For SrCuPbO3 (Imm2), the aim was to find the pressure at which the volume per atom reaches 13.446 Å³, to within 0.060 Å³. The calculations were made with PBEsol in VASP 6.6.1. Only the settings 0, 2.5, 5 and 10 GPa can be run, and no values in between.

At 0 GPa, the first calculation gave 14.546 Å³. With the result too high, I relied on the fact that pressure lowers the volume per atom. That points towards 5 GPa, which gave 13.936 Å³. On a straight line through the two latest runs, the target falls at about 9.0 GPa. The run at 10 GPa, the closest available, gave 13.439 Å³. With this result the target is met within the tolerance, after three runs.